Using mBJ in VASP 6.6.1, we look for the pressure at which Ge2SiN4 (Cc) has a minimum direct gap of 3.948 eV, give or take 0.030 eV. We did not relax the structures with the same method: that step was done with PBEsol. Only the settings 0, 4, 8 and 16 GPa can be used for runs.

A first run at 0 GPa yields 3.763 eV. Since the first run already sat at one end of the range and fell short, the search can only continue in one direction. The next run uses 4 GPa and returns 3.952 eV. This meets the target within the tolerance, and the search is complete after two runs.